Searching crystals that contain indium for a wanted effective hole mass

Here it is shown how one of 14 crystals that contain indium can be found with an effective hole mass within 0.04 mₑ of 1.48 mₑ. Each calculation is made with LDA in VASP and covers a single candidate.

For each candidate, the band gap has been calculated before. The values are as follows.

| candidate | band gap (eV) |
|---|---|
| GaInSe2 (P-3m1) | 0.36 |
| ScAlInN3 (P3m1) | 1.58 |
| Sc2AlInN4 (Pmmm) | 0.70 |
| Al3InSb2As2 (Fmm2) | 0.47 |
| AlInAs2 (P-4m2) | 0.69 |
| In4AsP3 (Pmm2) | 0.31 |
| Al2Ga2In3P7 (R3m) | 0.92 |
| YSc2In2N5 (R3m) | 0.60 |
| GaIn2N3 (I4/mmm) | 0.39 |
| In6AsP5 (P-4m2) | 0.40 |
| GaIn2P3 (Cc) | 0.93 |
| AlInCu2O4 (P2/m) | 1.26 |
| Rb2In2Br3F3 (R3m) | 2.24 |
| GaIn2P3 (Cm) | 0.72 |

The choice of candidates can be guided by earlier results for crystals that contain indium. In those, the effective hole mass was mostly larger when the band gap was larger. First, Al3InSb2As2 is calculated, and a value of 0.14 mₑ is found. The result lies below the target. For this reason Rb2In2Br3F3 is taken next, as its band gap is larger (2.24 eV). A value of 1.48 mₑ is obtained. Since the result is close enough to the target, 1.48 mₑ, this crystal is taken as the answer.